Matching a wanted change in volume per atom within a set of sodium-doped crystals that contain oxygen

Among 13 sodium-doped crystals that contain oxygen, one was sought whose change in volume per atom came to 1.753 %, to within 0.100 %. The candidates were calculated one by one with PBEsol, using VASP 6.6.1.

The table below lists the distance to the site's neighbours of the candidates, taken from earlier calculations.

```
candidate  crystal structure                      defect  mean distance to neighbours (Å)
HfSiO4              I4_1/amd  Na-doped, cell of 36 atoms                            2.349
Ag5Pb2O6               P-31m  Na-doped, cell of 26 atoms                            2.272
KBrO3                    R3m  Na-doped, cell of 35 atoms                            2.870
MgSnO3                   R-3  Na-doped, cell of 40 atoms                            2.288
ZrO2                P4_2/nmc  Na-doped, cell of 24 atoms                            2.367
LuAgO2                  R-3m  Na-doped, cell of 28 atoms                            2.152
Ba2ZrHfO6             P4/mmm  Na-doped, cell of 30 atoms                            2.986
KNbO3                    R3m  Na-doped, cell of 35 atoms                            2.819
Ba2TaGaO6              Fm-3m  Na-doped, cell of 40 atoms                            2.840
K3SbO4                  P2/c  Na-doped, cell of 32 atoms                            2.573
Sr2ZrSnO6               I4/m  Na-doped, cell of 30 atoms                            2.771
Mg5ZnO6                 Cmmm  Na-doped, cell of 48 atoms                            2.225
IrO2                P4_2/mnm  Na-doped, cell of 24 atoms                            2.119
```

In choosing among the candidates, use was made of earlier results for sodium-doped crystals that contain oxygen: those with a larger distance to the site's neighbours had mostly shown a smaller change in volume per atom.

The first crystal calculated was Na-doped Ag5Pb2O6. Its change in volume per atom came out at 0.784 %.

As the value was below the target, Na-doped IrO2 was calculated next, having a smaller distance to the site's neighbours, 2.119 Å. It gave 1.686 %.

This crystal matched the target, and the search was complete after two runs.